The aim was a density of 6.892 g/cm³ for Ba2LaCu3O7 (Pmmm), within 0.020 g/cm³, by adjusting the pressure. All runs were r2SCAN calculations in VASP 6.6.1. We can run at 0, 2.5, 5, 7.5 and 10 GPa, but not at anything in between or beyond those.

The first run, at 0 GPa, gave 6.638 g/cm³.

So far the value had come out too low. As pressure raises the density, the sensible next step was 2.5 GPa, and that run gave 6.768 g/cm³.

Drawing a straight line through the last two results gives about 4.9 GPa for the target. The closest setting I could use was 5 GPa, and there the result was 6.887 g/cm³.

That falls within the tolerance, so no further runs were needed.